The effective hole mass is calculated with r2SCAN in GPAW 26.7.0 for one candidate at a time, until one of 13 crystals that contain antimony gives 0.33 mₑ within 0.07 mₑ. Earlier calculations give the following values of band gap for the candidates.

| candidate | band gap (eV) |
|---|---|
| Al2SbAs (P-4m2) | 1.08 |
| Al2Ga2SbAs2P (Amm2) | 0.72 |
| AlGa2In2SbAs4 (Cm) | 0.65 |
| Ag2SbPS6 (Cm) | 1.08 |
| NaSbN2 (R-3m) | 2.28 |
| Na2AgSbBr6 (Fm-3m) | 1.01 |
| AlGa5Sb2As4 (P1) | 0.85 |
| AlGa2Sb3 (Cm) | 0.64 |
| NbFeSb (half-Heusler) | 0.75 |
| Al3Sb2As (I-4m2) | 1.35 |
| Na3SbO4 (P-43n) | 3.03 |
| Ca4BiSbO (Cmcm) | 1.25 |
| TlSbO3 (R-3) | 2.97 |

In choosing among the candidates, use is made of the observation that, for crystals that contain antimony, a larger band gap mostly goes with a larger effective hole mass. The first candidate is AlGa2In2SbAs4, with an effective hole mass of 0.11 mₑ. Too low. A larger band gap is chosen next, that of AlGa5Sb2As4 (0.85 eV), which yields 0.12 mₑ. This is too low, so a crystal with a larger band gap is taken next: Na2AgSbBr6, with 1.01 eV. It gives 0.32 mₑ. The crystal sought is thus identified after three runs.